The aim was to find, among 12 crystals that contain sulfur, one whose minimum direct gap is 2.250 eV to within 0.070 eV. I used LDA in SIESTA and calculated one candidate at a time.

Earlier calculations give the formation energy of all candidates, as listed below.

\begin{tabular}{lrr}
\hline
candidate & structure & formation energy (eV/atom) \\
\hline
Pb2SeS & P4/nmm & -0.6407 \\
MoSeS & R3m & -0.9167 \\
MgZn2CdS4 & P3m1 & -0.9758 \\
Mg4CdSe2S3 & R3m & -1.2611 \\
LiScS2 & P-6m2 & -1.8168 \\
Cd4TeSe2S & Cm & -0.4938 \\
Zn2Cd4SeS5 & P3m1 & -0.6984 \\
CdSO4 & Cmcm & -1.5920 \\
ZrSnSe2S2 & P3m1 & -1.0247 \\
Ga3Se2S & Cm & -0.6310 \\
Ga4TeSe2S & R3m & -0.5136 \\
Ga3InSe3S & P3m1 & -0.5741 \\
\hline
\end{tabular}

For crystals that contain sulfur, earlier results indicate that a higher formation energy mostly goes with a smaller value of minimum direct gap, and I chose the candidates with this in mind.

For the first candidate, Ga3Se2S, the minimum direct gap is 0.938 eV.

That is too low, so I turned next to a crystal with a lower formation energy: Mg4CdSe2S3, whose formation energy is −1.2611 eV/atom. It gives 2.234 eV.

This is the crystal sought, with a value that matches 2.250 eV within the tolerance.